Using LDA in GPAW, I searched 16 single layers for an electron affinity of 4.81 eV, within 0.10 eV, one calculation at a time. Before these calculations, I had relaxed the crystal structures with r2SCAN+D3(BJ).

Before choosing, it helps to look at the band gap of the candidates, which earlier calculations have already supplied. The table below gathers them.

| candidate | band gap (eV) |
|---|---|
| Ga5InTe6 | 1.43 |
| TiS3 | 0.16 |
| ZrSn3S8 | 0.62 |
| Bi2TeSe2 | 1.00 |
| SbI3 | 2.15 |
| Sb4Te5Se | 0.58 |
| InS | 1.69 |
| Hf2Se3S | 0.55 |
| AlClO | 5.84 |
| NbS2Br2 | 1.64 |
| HgPbTe2 | 0.47 |
| InBr3 | 2.89 |
| Hf2SnS6 | 0.97 |
| Bi2Sb4Te9 | 0.73 |
| ZrIN | 1.26 |
| MgI2 | 3.83 |

Earlier results for single layers show that those with a larger band gap mostly have a smaller electron affinity, and I used this to guide my choice.

I started with TiS3, which gives 5.38 eV.

The value is too high, so the next candidate has a larger band gap: Bi2TeSe2, at 1.00 eV, giving 5.11 eV.

The linear estimate from the last two results is a band gap of about 1.93 eV. SbI3, with 2.15 eV, is nearest among those left and gives 3.95 eV.

Fitting a straight line to the last two results suggests a band gap of about 1.30 eV. The nearest remaining candidate, ZrIN with 1.26 eV, gives 4.84 eV.

This is the crystal I was looking for, and the search ends after four runs.